Which of 11 crystals of three elements has a volume per atom of 15.64 Å³, within 0.60 Å³? To answer this, PBEsol calculations are run in the unnamed plane-wave code on one candidate after another.

The known values of the mean atomic mass for the candidates are collected in the following table.

| candidate | mean atomic mass (u) |
|---|---|
| Fe5Co4Ni (P4/mmm) | 57.36 |
| K2Ga3In3 (R3m) | 78.98 |
| NiAgRu2 (P4/mmm) | 92.18 |
| Sc2BiF9 (Cmmm) | 39.16 |
| Hg3Se2S (P3m1) | 131.96 |
| LuYO3 (Cm) | 62.37 |
| SnPbO3 (Cmcm) | 74.78 |
| TaNbN2 (P-6m2) | 75.47 |
| Sc4In2O9 (Cm) | 36.90 |
| YCdPd (P-62m) | 102.58 |
| Zn6GeSn (Pmm2) | 72.95 |

For crystals of three elements, it is known from earlier results that the mean atomic mass and the volume per atom mostly rise together: those with a higher mean atomic mass tend to have a larger volume per atom. This served as a guide in choosing.

For TaNbN2, the first candidate, the volume per atom is 10.44 Å³. As this is below the target, the next candidate is NiAgRu2, whose mean atomic mass of 92.18 u is higher. Its calculation yields 13.41 Å³. The last two results define a straight line that reaches the target at a mean atomic mass of about 104.73 u. Of the candidates not yet calculated, YCdPd (102.58 u) is closest, and its result is 20.92 Å³. After three runs, the search stops here. The mean atomic mass of the wanted crystal should lie between 92.18 u and 102.58 u, as follows from the results gathered so far and from the rule used to guide the search. No untried candidate has a mean atomic mass in this range, and the nearest value found was 13.41 Å³ for NiAgRu2.